PBEsol calculations in the unnamed code are run on 10 crystals that contain zinc, one at a time, until one shows a maximum zone-centre phonon frequency without LO shift of 199 cm⁻¹ within 40 cm⁻¹. The table lists the known mean atomic mass of every candidate.

```
candidate            mean atomic mass (u)
ZnAg2SnS4 (I-4)                     66.01
ZnCdC2O6 (R-3)                      29.78
Zn2Ni2AsP (P4mm)                    59.01
ZnCu2SiS4 (I-4)                     43.60
Lu4Zn2CuIr (R-3m)                  135.80
MgZn4CdO6 (Cm)                      41.19
HfZn3 (Fm-3m)                       93.66
TiZnCu2Se2S2 (Fmm2)                 57.80
HfZnSi2O7 (C2)                      37.46
Mg4ZnO5 (C2/m)                      24.26
```

The choice follows a trend from earlier results for crystals that contain zinc: where the mean atomic mass is higher, the maximum zone-centre phonon frequency without LO shift is mostly lower. ZnAg2SnS4 is calculated first and gives 333 cm⁻¹. This is too high, so the next candidate has a higher mean atomic mass: HfZn3, at 93.66 u. It gives 188 cm⁻¹. This crystal is the match, and the search concludes.